Which of 15 crystals that contain nickel has a maximum zone-centre phonon frequency without LO shift of 329 cm⁻¹ within 9 cm⁻¹? Maximum zone-centre phonon frequency without LO shift is calculated one candidate at a time with PBEsol in GPAW.

Candidates and their known mean atomic mass:

| candidate | structure | mean atomic mass (u) |
|---|---|---|
| NiRuSi2 | P2_1 | 53.98 |
| NiAg3 | P4/mmm | 95.58 |
| LiGa2Ni | Heusler | 51.27 |
| ZnNi3C | Pm-3m | 50.69 |
| V2Ni | antifluorite | 53.53 |
| LuAlNiRe | F-43m | 111.71 |
| Ni2AgGe | Heusler | 74.47 |
| Al2Ni | antifluorite | 37.55 |
| AlNiCu | P3m1 | 49.74 |
| NiTe | NiAs type | 93.15 |
| NiCuSi | half-Heusler | 50.11 |
| FeNi | CsCl type | 57.27 |
| NiPdBi2 | P-3m1 | 145.77 |
| Ni2ReSi | Heusler | 82.92 |
| LuNiP | half-Heusler | 88.21 |

In earlier results for crystals that contain nickel, mean atomic masses and maximum zone-centre phonon frequencies without LO shift mostly move in opposite directions: a higher mean atomic mass usually means a lower maximum zone-centre phonon frequency without LO shift. This guides the choice.

First candidate: NiTe, 220 cm⁻¹.

Below the target, so a lower mean atomic mass is tried next. Ni2AgGe, at 74.47 u, gives 228 cm⁻¹.

Since the result falls short, the next pick has a lower mean atomic mass: AlNiCu at 49.74 u, yielding 347 cm⁻¹.

The last two results, joined linearly, point to a mean atomic mass of about 53.48 u. Of those left, V2Ni is closest (53.53 u). Result 238 cm⁻¹.

Since the target is undershot, the next candidate is NiCuSi, whose mean atomic mass is lower at 50.11 u, and it returns 326 cm⁻¹.

This crystal is the one looked for, and the search ends here.